Among 13 point defects in crystals that contain gallium, which one reaches a maximum gap near the Fermi level of 2.3 eV, within 0.1 eV? Calculations with r2SCAN in the unnamed code go through them one at a time.

Each candidate's distance to the site's neighbours is available from earlier work, summarised here:

| candidate | crystal structure | defect | mean distance to neighbours (Å) |
|---|---|---|---|
| LaGaS2O | Pbcm | As-doped, cell of 40 atoms | 2.33 |
| GaCuSe2 | I-42d | 6.25% Tl | 2.66 |
| GaInN2 | Cm | P-doped, cell of 36 atoms | 2.32 |
| Ga2Te5 | I4/m | Pb-doped, cell of 56 atoms | 3.00 |
| Al3Ga2InTe6 | – | Cd-doped, sheet, cell of 36 atoms | 2.77 |
| GaAlP2 | R3m | As-doped, cell of 28 atoms | 2.42 |
| Al5GaAs6 | Pmm2 | S-doped, cell of 48 atoms | 2.48 |
| GaInO3 | P6_3/mmc | Al-doped, cell of 40 atoms | 1.99 |
| GaInCuAgTe4 | I-4 | 12.5% Hg | 2.81 |
| GaP | zinc blende | Zr-doped, cell of 32 atoms | 2.52 |
| Ga3As2P | I-4m2 | C-doped, cell of 30 atoms | 2.02 |
| Al3GaIn2N6 | P3m1 | Ge-doped, cell of 36 atoms | 2.42 |
| AlGaIn2O6 | P-6m2 | Sn-doped, cell of 30 atoms | 2.11 |

For point defects in crystals that contain gallium, earlier data suggest the distance to the site's neighbours and the maximum gap near the Fermi level mostly move in opposite directions: a larger distance to the site's neighbours usually means a smaller maximum gap near the Fermi level. This steers the search.

For the first candidate, As-doped LaGaS2O, the calculated maximum gap near the Fermi level is 1.4 eV.

Below target. Next is Al-doped GaInO3, chosen for its smaller distance to the site's neighbours (1.99 Å), and it gives 2.3 eV.

That is a match, which ends the search after two runs.